Which biaxial strain in the (001) plane brings the minimum direct gap of ZrHf2GeO8 (P2/m) to 4.465 eV, within 0.004 eV? HSE06@PBE calculations in GPAW 26.7.0 are made at several settings to find out. Geometries were taken from a prior relaxation with r2SCAN. Runs are available only at -1.5, -1, -0.5 and 0 %.

A first calculation at 0 % yields 4.413 eV.

Run one, at the end of the available range, fell short of the target. This left settings on a single side only. The next choice was -0.5 %, with a result of 4.437 eV.

A straight line through the last two runs reaches the target at about -1.08 %. The nearest available setting, -1 %, gives 4.464 eV.

The value is close enough to the target, so no further run is needed. The search took three runs.